### Matching a target band gap among crystals that contain magnesium

To find which of 12 crystals that contain magnesium came to a band gap of 0.61 eV, within 0.10 eV, candidates were calculated singly in VASP 6.6.1 with r2SCAN+rVV10. Structural relaxation had been done beforehand with PBEsol.

The following table gives the known mean atomic mass of each candidate.

```
candidate         mean atomic mass (u)
MgAg (R-3m)                         66
Mg5CdS6 (P31m)                      36
Mg4Te2SeS (Aem2)                    58
MgSiSe3 (R3c)                       58
MgZnO2 (P4/mmm)                     30
MgZn2O3 (I-4m2)                     34
Lu3YMg2 (C2)                       110
MgZnO2 (Cm)                         30
MgCdTe2 (I-42d)                     98
Mg3ZnO4 (Pm-3m)                     25
Mg2SbBr (P-6m2)                     63
MgF2 (P4_2/mnm)                     21
```

Earlier results for crystals that contain magnesium showed that those with a higher mean atomic mass mostly had a smaller band gap, and this guided the choice of candidates.

The first candidate was Mg5CdS6, whose band gap came out as 3.59 eV. The result was too high, so a crystal with a higher mean atomic mass was taken next: MgAg, whose mean atomic mass is 66 u. It gave 0.00 eV. The straight line through the last two points reached the target at a mean atomic mass near 61 u. The next candidate was therefore Mg2SbBr, whose mean atomic mass is 63 u. It gave 0.61 eV. With this result the crystal sought was found, and no further candidates were calculated.